## Searching films with (101) faces for a chosen work function

We search 13 films with (101) faces for one with a work function of 3.88 eV, within 0.09 eV. One candidate at a time is calculated with PBE in VASP. Before choosing, we collect what is already known. Earlier calculations provide the mean nearest-neighbour distance for each candidate:

| candidate | crystal structure | film | mean nearest-neighbour distance (Å) |
|---|---|---|---|
| Na2Au(101) | I4/mcm | 11.2 Å | 2.9547 |
| PdPb2(101) | I4/mcm | 4.5 Å | 2.8182 |
| BaCo2As2(101) | I4/mmm | 3.8 Å | 2.4738 |
| BaCr2As2(101) | I4/mmm | 11.8 Å | 2.6234 |
| CaFe2AsP(101) | – | 7 Å, As at the surface | 2.3575 |
| Zr4CuHg(101) | P4/mmm | 9.3 Å | 2.9318 |
| MoN(101) | I4/mmm | 5.5 Å | 1.9204 |
| AlNiRu2(101) | – | 8 Å, Al at the surface | 2.5527 |
| YCo2B2(101) | I4/mmm | 6.6 Å | 2.1067 |
| Al2Cu(101) | I4/mcm | 9.5 Å | 2.5180 |
| Au2Pd3Pt5(101) | – | 11 Å, Au at the surface | 2.7565 |
| CrSb2(101) | I4/mcm | 4.3 Å | 2.9265 |
| CuO(101) | P4_2/mmc | 10.2 Å | 1.9011 |

To decide which candidate to try, we use what is known about films with (101) faces. Earlier results show that those with a larger mean nearest-neighbour distance mostly have a smaller work function. First, Na2Au(101) is calculated. The result is a work function of 2.81 eV. Too low. Following the rule of thumb, we pick CaFe2AsP(101), with a smaller mean nearest-neighbour distance of 2.3575 Å. The result is 4.59 eV. Linear estimate: a mean nearest-neighbour distance of about 2.5957 Å. Nearest candidate left: BaCr2As2(101), with 2.6234 Å. Result: 3.94 eV. This matches the target of 3.88 eV within the tolerance, so this crystal is the one we are looking for.